Adjusting the biaxial strain in the (111) plane to obtain a target strain normal to the plane for TiPtGe (half-Heusler)

Calculations with PET-MAD-S 1.6 in UPET were used to establish the biaxial strain in the (111) plane at which TiPtGe (half-Heusler) attained a strain normal to the plane of −0.3 %, with a tolerance of 0.1 %. The grid of settings comprised -1, -0.5, +0.5 and +1 % only.

A first calculation was made at −0.5 % and gave 0.4 %. Because a crystal that is stretched in a plane usually gets thinner across it, and the result up to that point was too high, +1 % was chosen next. It gave −0.7 %. From the last two points, a linear estimate put the target at roughly +0.45 %. The closest setting, +0.5 %, was used next and gave −0.3 %. This lay close enough to the target of −0.3 %, and the search stopped after three runs.

All runs described above are listed in the table below in the order in which they were performed.

| strain (%) | normal strain (%) |
|---|---|
| −0.5 | 0.4 |
| 1 | −0.7 |
| 0.5 | −0.3 |